### Target strain normal to the plane for Nb2CN (P4/mmm): search over biaxial strain in the (001) plane

At which biaxial strain in the (001) plane does the strain normal to the plane of Nb2CN (P4/mmm) come to 0.24 %, within 0.05 %? Calculations with PBEsol in GPAW 26.7.0 are used to answer this. Runs can be performed at -1, -0.5, +0.5 and +1 %, and at no other setting.

At +1 %, the first run yields −0.44 %.

It is known that a crystal that is stretched in a plane usually gets thinner across it. As the value was too low, the search moved to −0.5 %, and the result was 0.24 %. With 0.24 % at −0.5 %, the target of 0.24 % is met. In total, two runs were made.